For YN (rock salt), the share of Y replaced by Lu is changed until the lattice parameter a is 4.751 Å, within 0.008 Å. All runs are done with PBE in VASP 6.6.1. Only the values 0, 25, 50 and 100 % can be sampled in the calculations.

The starting point is 50 %. It gives 4.831 Å. The value is too high. A second run, at 25 %, is needed to see which way to go. It gives 4.868 Å.

The last change moved the value away from the target. At 100 %, on the other side, the result is 4.753 Å. This value is close enough to the target. The search is complete after three runs.